Which of these 11 crystals that contain magnesium reaches a bulk modulus of 159.0 GPa? A miss of up to 4.0 GPa is allowed. We compute the bulk modulus of one candidate after another, using MACE-MPA-0 in MACE 0.3.16.

Below is the formation energy for each candidate. These values come from earlier calculations.

| candidate | structure | formation energy (eV/atom) |
|---|---|---|
| Mg4Ta2O9 | P3c1 | −2.969 |
| MgGaCu2 | I-4m2 | −0.111 |
| Mg2ZrO4 | spinel | −3.055 |
| LaMgSi | I4_1md | −0.452 |
| Mg3FeS8 | R-3 | −0.742 |
| MgTiO3 | R-3 | −3.116 |
| Mg2ZnCd2CuO6 | Cm | −1.617 |
| KMgHBr2 | Pmmm | −1.264 |
| Mg4CdPdAs4 | Pm | −0.427 |
| MgZnCd2Se4 | Pm | −0.799 |
| LiMg2Ag3 | P-3m1 | −0.247 |

We use a rule from earlier results for crystals that contain magnesium. A higher formation energy usually comes with a lower bulk modulus. This guides the choice. The first candidate is LiMg2Ag3. Its bulk modulus comes out at 47.8 GPa. A lower formation energy should bring the value up. So we try MgTiO3, at −3.116 eV/atom. The result is 160.8 GPa. That matches 159.0 GPa. The search ends after two runs.